The maximum atomic spin moment is to be calculated, candidate by candidate, for 8 crystals that contain strontium until one matches 2.80 μB within 0.04 μB. All runs use revPBE in Quantum ESPRESSO 7.5. The structures used here were obtained from an earlier relaxation with PBEsol. The table lists the density of states near the Fermi level for every candidate, taken from previous calculations.

| candidate | DOS within 0.2 eV of the Fermi level (states/eV per atom) |
|---|---|
| Sr2MnAlO6 (P4/mmm) | 0.552 |
| SrMn2O3 (Cmmm) | 0.366 |
| Sr2MnFeO6 (P4/mmm) | 0.207 |
| Sr2VMnO6 (P4/mmm) | 0.209 |
| Sr2CrAgO4 (P4/mmm) | 0.239 |
| Sr2CrCuO4 (P4/mmm) | 0.318 |
| Sr2MnNiO6 (P4/mmm) | 0.732 |
| BaSrRu2O6 (P4/mmm) | 0.455 |

The choice of the next candidate follows a trend seen in earlier results for crystals that contain strontium: a higher density of states near the Fermi level mostly accompanies a smaller maximum atomic spin moment. We start with Sr2CrCuO4, which gives 2.61 μB. The result falls short of the target. We turn to Sr2CrAgO4, whose density of states near the Fermi level is lower at 0.239 states/eV per atom, and obtain 2.82 μB. No further candidates need to be examined, since this crystal meets the tolerance.